Using PBE in VASP, I searched for the thickness of a film with (110) faces at which the ionisation energy of BaSe (rock salt) equals 4.29 eV, within a tolerance of 0.02 eV. Runs are possible only at the following settings: 4.7, 9.4, 14.1 and 18.9 Å.

The first run, at 14.1 Å, gave 3.91 eV.

The result is too low, but a single run cannot indicate the direction. A second run at 18.9 Å gave 3.90 eV.

The value moved the wrong way. Going instead to 9.4 Å, on the opposite side, gave 3.98 eV.

This was a step in the right direction but not a sufficient one, so I went on to 4.7 Å. It gave 4.28 eV.

With this result the target is met within the tolerance, after four runs.

The following table summarises each run in turn, from first to last.

```
thickness (Å)	ionisation energy (eV)
14.1	3.91
18.9	3.90
9.4	3.98
4.7	4.28
```